Calculations with PW91 in SIESTA are used to identify which of 8 crystals of space group P2/m has a band gap of 1.847 eV, within 0.080 eV. The candidates are treated one at a time. Prior to these calculations, all structures were relaxed with PBEsol.

The known mean atomic masses of the candidates are listed in the table below.

| candidate | mean atomic mass (u) |
|---|---|
| Ir2RuMoSi8 | 67.2 |
| AlAgSb4O12 | 45.2 |
| NaLiV2Se4 | 56.0 |
| GaAlN2 | 31.2 |
| MnFe3 | 55.6 |
| MgBe5B4O12 | 13.8 |
| SiGe3O8 | 31.2 |
| Na3Cr3GeO8 | 28.4 |

In earlier results for crystals of space group P2/m, the mean atomic mass and the band gap mostly move in opposite directions: a higher mean atomic mass goes with a smaller band gap. This is used to select candidates.

The first candidate is MgBe5B4O12, whose band gap comes out as 5.237 eV. As the value exceeds the target, the next candidate is chosen with a higher mean atomic mass. This is AlAgSb4O12 (45.2 u), which yields 0.000 eV. The result lies below the target. Moving to a lower mean atomic mass, the next candidate is Na3Cr3GeO8, at 28.4 u, and it gives 1.804 eV. The search is complete, since this crystal meets the target, 1.847 eV.